This search covers 11 crystals that contain titanium. The target is a minimum direct gap of 1.05 eV, within 0.07 eV. We run r2SCAN+rVV10 in VASP 6.6.1 for one candidate at a time.

For each candidate, the volume per atom is known from earlier work. Here are the values.

```
candidate    structure  volume per atom (Å³)
BaSrTi2O6        Fm-3m                  12.3
TiAsCl            P3m1                  21.5
TiGeO3             R-3                  13.7
TiO2            rutile                  10.4
BaTi2PbO6         Amm2                  12.6
TiGe       zinc blende                  24.4
BaTiO3            P4mm                  12.8
TiPt2S6          P-31m                  19.7
TiWO5             I4mm                  17.3
Hf2Ti3O10         R-3m                   9.7
Y2Ti2O7          Fd-3m                  11.7
```

We use a trend from earlier results. In crystals that contain titanium, a larger volume per atom usually comes with a smaller minimum direct gap.

The first candidate is TiGeO3. The calculation gives 1.58 eV. The result is too high. Next comes a crystal with a larger volume per atom. We take TiPt2S6 (19.7 Å³) and get 1.03 eV. This is the crystal we were looking for.